NiS (NiAs type): share of Ni replaced by Cu needed for a given lattice parameter a

Goal: find the share of Ni replaced by Cu at which the lattice parameter a of NiS (NiAs type) reaches 3.3988 Å, within 0.0020 Å. Calculated with PET-MAD-S 1.6 in UPET. We can compute at 0, 5.56, 8.33 and 16.67 % and at no other settings.

First calculation at 16.67 % gives 3.4200 Å. The value from the first run was too high. That run was already at an end of the available settings. So the search moves to the one side left. Next is 5.56 %, with 3.3991 Å. Close enough to 3.3988 Å. Search done after two runs.